Among 14 films that contain sulfur, we look for one with an electron affinity of 3.716 eV, to within 0.100 eV. Calculations use PBE in VASP 6.6.1, one candidate per run. All structures used here come from a prior relaxation with PBEsol.

For each candidate, the band gap from earlier calculations is listed here.

```
candidate          crystal structure                     film  band gap (eV)
KBiS2(11-20)                    R-3m                   12.3 Å            1.8
Ge5Te4S(010)                      Cm                    8.2 Å            0.6
ZnSiS3(010)                       Cc                    5.6 Å            1.7
GaInS3(11-20)                    R3c                   12.7 Å            1.5
CdHgTeS(11-20)                   R3m                    8.7 Å            0.9
Mg2Zn2CdS5(11-20)                R3m                    3.9 Å            2.6
NaBiS2(11-20)                   R-3m                    4.0 Å            2.3
Ba3Ca2S5(110)                      –  11 Å, Ca at the surface            1.4
SnSO(001)                      P2_13                    5.7 Å            0.6
Pb2TeS(010)                     C2/m                    4.4 Å            1.5
Zr2SO3(100)                        –   10 Å, S at the surface            1.4
Pb3Te2S(100)                  I4/mmm                    4.5 Å            1.1
Pb5Te2Se2S(010)                  R3m                    8.8 Å            1.0
AlTlSeS(11-20)                   R3m                    3.7 Å            1.8
```

For films that contain sulfur, earlier results show that the electron affinity is mostly smaller where the band gap is larger. We let this guide the search. Candidate one: CdHgTeS(11-20). Result: 4.397 eV. The value is above the target. A larger band gap is therefore sought, and Ba3Ca2S5(110) (1.4 eV) is calculated next, giving 3.074 eV. A linear estimate based on the last two results gives a band gap of about 1.2 eV. The closest remaining candidate, Pb3Te2S(100) with 1.1 eV, gives 3.589 eV. Drawing a straight line through the two latest results gives a band gap of about 1.0 eV. We take Pb5Te2Se2S(010), at 1.0 eV the closest of those left, and get 3.691 eV. This is the crystal we were looking for, so the search ends here.